A search among films that contain germanium for a given ionisation energy

The goal was to identify which of 9 films that contain germanium has an ionisation energy of 4.914 eV to within 0.200 eV. For this purpose, the ionisation energy was calculated with rSCAN in VASP 6.6.1, one candidate after another. The geometries underlying these results were relaxed with r2SCAN in a preceding step.

The candidates and their band gap, taken from earlier calculations, are summarised in the following table.

<table>
<tr><th>candidate</th><th>crystal structure</th><th>film</th><th>band gap (eV)</th></tr>
<tr><td>GeO2(100)</td><td>rutile</td><td>11.1 Å</td><td>2.761</td></tr>
<tr><td>Mg2Ge(110)</td><td>antifluorite</td><td>9.0 Å</td><td>0.537</td></tr>
<tr><td>Sc2GeTe4(100)</td><td>I-4m2</td><td>8.7 Å</td><td>0.714</td></tr>
<tr><td>ZnCu2GeSe2S2(110)</td><td>Pmn2_1</td><td>10.0 Å</td><td>1.262</td></tr>
<tr><td>Si2GeN4(010)</td><td>P2_1/m</td><td>5.9 Å</td><td>1.961</td></tr>
<tr><td>SiGeO4(110)</td><td>C222_1</td><td>14.9 Å</td><td>4.896</td></tr>
<tr><td>TiGeO4(100)</td><td>P-42_1m</td><td>9.1 Å</td><td>2.467</td></tr>
<tr><td>LaTaSiGeO8(100)</td><td>I-4m2</td><td>10.4 Å</td><td>3.014</td></tr>
<tr><td>Sc2Ge2Te4Se(010)</td><td>Cm</td><td>11.5 Å</td><td>1.322</td></tr>
</table>

Since earlier results for films that contain germanium show that a higher ionisation energy is mostly found where the band gap is larger, the search was directed accordingly.

The first candidate, Si2GeN4(010), gives an ionisation energy of 6.437 eV. The value exceeds the target, and we therefore selected Sc2GeTe4(100), whose band gap of 0.714 eV is smaller. Its calculation gives 4.913 eV. This crystal is therefore the one sought, and the search ended after two runs.